## Target mean nearest-neighbour distance of NbN (NiAs type): scan over strain along [0001] under uniaxial stress

Calculations with LDA in GPAW were run for NbN (NiAs type) to find the strain along [0001] under uniaxial stress giving a mean nearest-neighbour distance of 2.186 Å, within 0.001 Å. Calculations were possible only at -1, 0, +1 and +2 %, so the search was restricted to these settings.

At +1 %, the first calculation gave 2.180 Å. The next setting followed from physics: stretching a crystal usually moves its atoms apart. As the value was too low, we ran +2 %, which gave 2.186 Å. This was close enough to the target, and we stopped the search at that point.